Searching crystals that contain oxygen for a wanted elastic constant C44

Here we search among 13 crystals that contain oxygen for one with an elastic constant C44 of 97 GPa, within 3 GPa. Each candidate is calculated in turn with PBEsol in VASP.

Before starting, we gather the formation energies of the candidates from earlier calculations, as shown in the table below.

\begin{tabular}{lrr}
\hline
candidate & structure & formation energy (eV/atom) \\
\hline
Hf2SiGeO8 & I-4m2 & -3.0133 \\
Li3BiO4 & I-42m & -1.5653 \\
Li2ZrWO6 & P4/m & -2.5161 \\
LiTaO2 & P6\_3/mmc & -2.4932 \\
YInO3 & R3c & -2.6425 \\
HfSO & P2\_13 & -2.6686 \\
Sr3PbO & Pm-3m & -1.5303 \\
NaLaHf2O6 & P4/mmm & -3.3561 \\
ScIn2Cu3O6 & P-3m1 & -1.6017 \\
CaCdO2 & P-4m2 & -1.9569 \\
Mg2Sc6O & Fm-3m & -0.6900 \\
LaYAl2O6 & P4/mmm & -3.3925 \\
Ti2SiGeO8 & I-4m2 & -2.6103 \\
\hline
\end{tabular}

Previous results for crystals that contain oxygen point to a simple trend, in which those with a higher formation energy mostly have a lower elastic constant C44. The choice of candidates follows this trend.

Starting with HfSO, we get 64 GPa. The result is below the target, so we pick a crystal with a lower formation energy. LaYAl2O6, at −3.3925 eV/atom, gives 154 GPa. Going by a linear estimate through the last two results, the target lies at a formation energy near −2.9340 eV/atom. Among the remaining crystals, Hf2SiGeO8 is closest with −3.0133 eV/atom, and it gives 98 GPa. This crystal meets the target of 97 GPa within the tolerance, which ends the search after three runs.